For MoTeSe (R3m), I searched for the share of Mo replaced by W that brings the band gap to 0.573 eV ± 0.009 eV. All runs used PBE+D3(BJ) in the unnamed plane-wave code. In this setup, runs are possible only at 0, 33.3, 66.7 and 100 %.

I started at 66.7 % and obtained 0.707 eV. With the value too high and only one run done, I chose 100 % as a probe. It gave 0.743 eV. Since the value moved away from the target, I went to 33.3 % on the opposite side and obtained 0.648 eV.

I continued in the same direction to 0 %, since the previous step had not gone far enough. It gave 0.568 eV. The result lies within the tolerance of the target, so no further runs are needed. Interpolating between the runs, exactly 0.573 eV would be reached at about 2.1 %.

All of the runs above are summarized in the following table, in chronological order.

| share replaced (%) | band gap (eV) |
|---|---|
| 66.7 | 0.707 |
| 100 | 0.743 |
| 33.3 | 0.648 |
| 0 | 0.568 |